Using Quantum ESPRESSO 7.5 with PBE, we searched for the pressure that brought the mean nearest-neighbour distance of NbN (NiAs type) to 2.2016 Å, within a tolerance of 0.0020 Å. Only the settings 0, 5, 10, 15 and 20 GPa were available for the calculations.

The search began at 10 GPa, which gave 2.1919 Å. The value obtained so far was too low. Since pressure usually brings the atoms closer together, the search moved to 0 GPa, which gave 2.2137 Å. A straight line through the last two runs reached the target at about 5.6 GPa. The nearest available setting, 5 GPa, gave 2.2024 Å. The target of 2.2016 Å was thus met within the tolerance, and no further runs were made.